Searching crystals that contain cobalt for a specified mean nearest-neighbour distance

This search looks for a crystal with a mean nearest-neighbour distance of 2.115 Å, within 0.010 Å, among 12 crystals that contain cobalt. Each candidate is calculated separately with LDA as implemented in VASP.

For each candidate, the mean atomic mass is known in advance. The values are as follows.

| candidate | mean atomic mass (u) |
|---|---|
| CoNiCu (P3m1) | 60.39 |
| V3Co (Pm-3n) | 52.94 |
| NbCoRuMo (Pmmm) | 87.21 |
| CoNiB2 (P4/mmm) | 34.81 |
| AlCoTeSe (P3m1) | 73.12 |
| In3CoNi2 (Cmmm) | 86.80 |
| Al2CoCu (P4/mmm) | 44.11 |
| Fe3Co2Pd2 (R3m) | 71.18 |
| Al3Co (P6_3/mmc) | 34.97 |
| CoCuAgSn (F-43m) | 87.26 |
| Ti2CoCu (P2_1/m) | 54.55 |
| Ti3Co2Cu (P4/mmm) | 54.17 |

Earlier results show that for crystals that contain cobalt the mean nearest-neighbour distance is mostly larger when the mean atomic mass is higher. The choice of candidates follows this trend. The search begins with NbCoRuMo, which gives 2.649 Å. As the result lies above the target, CoNiB2 is chosen next for its lower mean atomic mass of 34.81 u. It yields 2.119 Å. The value is within the tolerance of the target, so this is the crystal that was looked for, and two runs were needed.